Among 11 crystals of space group P-43m, I'm looking for one whose band gap comes to 1.758 eV, within 0.090 eV. Method: PBEsol in VASP, one candidate per run.

The table lists the formation energy of each candidate, known from previous calculations.

| candidate | formation energy (eV/atom) |
|---|---|
| Si7C | 0.1671 |
| Cu3Ag2Se4 | 0.0294 |
| K7NaO4 | -1.0793 |
| K5Na3S4 | -1.0270 |
| Si4GeC3 | 0.1884 |
| V4Co4Si3Ge | -0.5716 |
| Mg3HgSe4 | -0.9535 |
| LiPF4 | -2.0751 |
| K7NaSe4 | -1.0640 |
| B3SbN4 | 0.2077 |
| Hg4TeSe3 | -0.1780 |

Guide for the choice: in earlier results for crystals of space group P-43m, those with a higher formation energy mostly have a smaller band gap.

Starting with Mg3HgSe4, the calculated band gap is 1.327 eV. The result is below the target, so the next candidate should have a lower formation energy. K7NaO4 has -1.0793 eV/atom and comes out at 1.746 eV. This result fits, so this crystal is the answer and the search ends.